For Pb6SeS5 (C2/m), the pressure is sought at which the lattice parameter a equals 18.1341 Å within 0.0200 Å. The search uses TPSS as implemented in VASP. Only the settings 0, 1, 2 and 4 GPa are available for these runs.

At 1 GPa, the starting point, the result is 18.4075 Å. The value so far is too high. Since pressure usually shortens the lattice parameters, the next setting lies on the side this indicates, and 4 GPa gives 18.1362 Å. The result is within tolerance, which concludes the search.